Cd5Se2S3 (R3m): the strain along [0001] under uniaxial stress that gives a band gap of 0.604 eV within 0.004 eV is sought. Each run uses PBEsol in VASP. Runs are possible only at -0.75, 0, +0.75 and +1.5 %.

The first calculation, at +1.5 %, returns 0.516 eV.

Starting at an end of the range gave a value that was too low. That leaves settings on one side only. The next run uses 0 % and gives 0.574 eV.

Straight-line estimate: -0.78 %. Next run at -0.75 %, the nearest available, returns 0.601 eV.

This result is close enough to 0.604 eV, and the search ends.